## Finding the biaxial strain in the (10-10) plane that gives ScAlO3 (R32) a chosen volume per atom

I tried to determine the biaxial strain in the (10-10) plane at which ScAlO3 (R32) reaches a volume per atom of 10.170 Å³, allowing a deviation of 0.020 Å³. All runs were done with PBE in Quantum ESPRESSO. Only -1.5, -0.75, 0, +0.75 and +1.5 % could be used as settings in my runs.

I started at −1.5 % and got 10.075 Å³.

The value so far was too low. Since stretching a crystal usually gives it more volume, I moved to 0 %, which gave 10.264 Å³.

Using the last two runs for a linear estimate, I expected the target at roughly −0.75 %. At −0.75 %, the closest setting I had, the result was 10.168 Å³.

That is close enough to the target of 10.170 Å³, and the search ended after three runs.